Finding the biaxial strain in the (0001) plane that gives AlBN2 (R3m) a chosen volume per atom

Our goal is a volume per atom of 8.32 Å³ for AlBN2 (R3m), within 0.02 Å³, and the setting we can change is the biaxial strain in the (0001) plane. We find it by running PBEsol calculations in VASP. To answer this, we work with a short list of settings: -1.6, -0.8, 0, +0.8 and +1.6 %. No other settings can be used for the runs.

To start, we run the calculation at -1.6 %. It gives 7.97 Å³. At this point the result is too low. Here a basic fact helps us: stretching a crystal usually gives it more volume. Following it, we choose -0.8 % for the next run and obtain 8.09 Å³.

The last two runs define a straight line, and that line reaches the target near +0.73 %. The closest setting on offer is +0.8 %. It gives 8.31 Å³. Because this is within the tolerance, the search is finished after three runs.